Can one of 10 films with (110) faces reach an ionisation energy of 5.43 eV? A match within 0.06 eV counts. We test candidates one after another with HSE03, run in VASP. The structures themselves were not relaxed here. That was done before, with r2SCAN. Past calculations have worked out the band gap for each of these crystals. The table below collects them.

```
candidate	crystal structure	film	band gap (eV)
ZrSnS4(110)	Imma	7.7 Å	1.54
ZnO(110)	rock salt	7.6 Å	0.89
BAs(110)	zinc blende	8.5 Å	1.04
AlP(110)	zinc blende	13.5 Å	1.61
BSb(110)	zinc blende	9.2 Å	0.68
CuInS2(110)	I-42d	7.8 Å	1.55
TlPbI3(110)	Cmcm	13.1 Å	2.88
GaCuTe2(110)	I-42d	4.2 Å	1.91
Sn4PbSe5(110)	I4/mmm	12.0 Å	0.91
InSb(110)	zinc blende	11.5 Å	1.03
```

The choice follows a trend seen in earlier results for films with (110) faces. In these crystals, the ionisation energy mostly rises with the band gap. A larger band gap usually means a higher ionisation energy.

The first candidate is TlPbI3(110). Its ionisation energy comes out at 6.38 eV. The result is above the target. We turn to a crystal with a smaller band gap: GaCuTe2(110), at 1.91 eV. Its result is 5.45 eV. So the search has found its crystal. It took two runs.